## Candidates for a given Fermi velocity among crystals of space group Cmmm

Among 15 crystals of space group Cmmm, a crystal with a Fermi velocity of 5.802 ×10⁵ m/s, within 0.300 ×10⁵ m/s, is sought. Candidates are calculated one after the other with PBEsol in GPAW 26.7.0.

The following table lists the mean nearest-neighbour distance of the candidates, taken from earlier calculations.

```
candidate  mean nearest-neighbour distance (Å)
TiTaGe2                                  2.596
MnMo                                     2.552
TiNbGe2                                  2.600
PdPt3                                    2.755
TaGa                                     2.747
NbMo3                                    2.701
TiAl3                                    2.733
AgPd3                                    2.745
PtIr                                     2.664
Ti2AlCu                                  2.672
MnFe3                                    2.412
Sn                                       3.010
CaGe2                                    2.664
Al3In                                    2.949
TiVGe2                                   2.541
```

Earlier results for crystals of space group Cmmm show that those with a larger mean nearest-neighbour distance mostly have a higher Fermi velocity. This trend is used to guide the choice of candidates. A first calculation was made for Sn, giving 13.641 ×10⁵ m/s. That is too high, so the next candidate should have a smaller mean nearest-neighbour distance: PtIr, with a mean nearest-neighbour distance of 2.664 Å. It gives 5.593 ×10⁵ m/s. With this result, the crystal sought is identified, and the search is stopped.